Target: a band gap of 5.012 eV for Ba4Zr3SnO12 (P4/mmm), to within 0.020 eV. Variable: biaxial strain in the (001) plane. Calculations: PBE0@PBE, GPAW 26.7.0. Lattice parameters and atomic positions come from an earlier relaxation with PBEsol. Calculations are available only at -2, -1, 0, +1 and +2 %.

An initial calculation at 0 % gives 5.211 eV. Too high, and with a single point the direction is undetermined. A second run at −2 % yields 5.377 eV. The straight line through the previous two results meets the target at roughly +2.4 %, so the next run is at +2 %, the closest setting available. It gives 5.018 eV. This satisfies the tolerance for the target value 5.012 eV, and the search ends after three runs.